We look for a crystal with a Debye temperature of 367.8 K, within 20.0 K, among 14 crystals of three elements, calculating one candidate after another with PET-MAD-S 1.6 in UPET. The mean nearest-neighbour distance of every candidate is known from earlier calculations and is listed here.

```
candidate  structure  mean nearest-neighbour distance (Å)
LaCdHg2      Heusler                                 3.18
WMoSi4          Cmmm                                 2.58
GaCuTe2       P4/mmm                                 2.82
VWB4            Pmma                                 1.93
TaW2N3           R32                                 2.19
Ta4NbN5        P-6m2                                 2.22
Al2PN          P-4m2                                 2.09
NbMoN2         P-31m                                 2.20
LiYS2           R-3m                                 2.73
KHCl2         I4/mcm                                 1.98
MgCdO2        P4/mmm                                 2.25
In4AsP3         P3m1                                 2.57
SnPbSe2       P4/mmm                                 3.06
SiGe2Sn3          Cm                                 2.54
```

Earlier results for crystals of three elements show that those with a larger mean nearest-neighbour distance mostly have a lower Debye temperature, which helps to guide the choice. The first candidate is WMoSi4, with a Debye temperature of 641.8 K. Since the value is above the target, a crystal with a larger mean nearest-neighbour distance comes next. SnPbSe2, whose mean nearest-neighbour distance is 3.06 Å, yields 199.8 K. A linear estimate from the two latest results places the target at about 2.88 Å in mean nearest-neighbour distance. GaCuTe2, at 2.82 Å, is the closest remaining candidate, giving 233.6 K. The last result is too low. Going to a smaller mean nearest-neighbour distance means LiYS2, with 2.73 Å, and its result is 378.6 K. This is the crystal being sought, so the search ends here.